Among 11 crystals of three elements, I looked for one with a Debye temperature of 341.5 K to within 8.0 K, running MACE-MPA-0 in MACE on one candidate after the other.

For each candidate, the volume per atom from earlier calculations is as follows.

<table>
<tr><th>candidate</th><th>volume per atom (Å³)</th></tr>
<tr><td>HfVO4 (R-3m)</td><td>10.09</td></tr>
<tr><td>Ta4Cr2N3 (C2/m)</td><td>12.16</td></tr>
<tr><td>Li6ZnCl8 (Fm-3m)</td><td>18.51</td></tr>
<tr><td>Zn2TeSe (P2)</td><td>24.00</td></tr>
<tr><td>Al4CdCo (Pmma)</td><td>16.48</td></tr>
<tr><td>NbAl10W (P312)</td><td>15.42</td></tr>
<tr><td>Sc3InO (Pm-3m)</td><td>17.96</td></tr>
<tr><td>Ge2SnC3 (P3m1)</td><td>13.98</td></tr>
<tr><td>TaNbC2 (P4/mmm)</td><td>11.31</td></tr>
<tr><td>Ni6PtSn (P4/mmm)</td><td>12.56</td></tr>
<tr><td>Al2CoCu (P2/m)</td><td>12.86</td></tr>
</table>

Earlier results for crystals of three elements show that those with a larger volume per atom mostly have a lower Debye temperature. That guides the choice of the next candidate.

I started with Ta4Cr2N3 and got a Debye temperature of 357.7 K.

To bring the value down, the next candidate has a larger volume per atom: Al2CoCu (12.86 Å³). The result is 453.1 K.

The value for Al2CoCu went away from the target despite its volume per atom, so that property alone does not settle it. The search goes on from here. To bring the value down, the next candidate has a larger volume per atom: Al4CdCo (16.48 Å³). The result is 341.3 K.

That result is within the tolerance of the target, so this is the crystal the search was after.